SiGe (R-3m) with the biaxial strain in the (0001) plane varied to match a required strain normal to the plane

For SiGe (R-3m), the question was which biaxial strain in the (0001) plane would bring the strain normal to the plane to 0.7 %, within 0.1 %. Runs with SevenNet-l3i5 in SevenNet were made to settle it. Calculations were limited to the settings -2, -1, +1 and +2 %.

Starting at +2 %, we found -1.3 %. Given a value that was too low, and given that a crystal that is stretched in a plane usually gets thinner across it, the search moved to +1 %. The calculation returned -0.7 %.

From the last two runs, a linear estimate put the target at about -1.3 %. The nearest setting we could use was -1 %. It gave 0.7 %. The value was within the tolerance of the target, which ended the search.